Finding the share of Sr replaced by Mg that gives SrO (rock salt) a target longitudinal speed of sound

Target: a longitudinal speed of sound of 6.55 km/s for SrO (rock salt), within 0.10 km/s. The share of Sr replaced by Mg is varied in SevenNet-l3i5+D3(BJ) runs with SevenNet. The only available settings are 0, 25, 50 and 75 %.

The search starts at 25 %, which gives 6.12 km/s. That is too low, and one run does not show which way to go, so a second run follows at 50 %: 6.81 km/s. The search ends without a match. Of 25 % and 50 %, whose results enclose the target 6.55 km/s, 50 % is closer with 6.81 km/s, but still outside tolerance. A linear estimate places the target at about 41 %.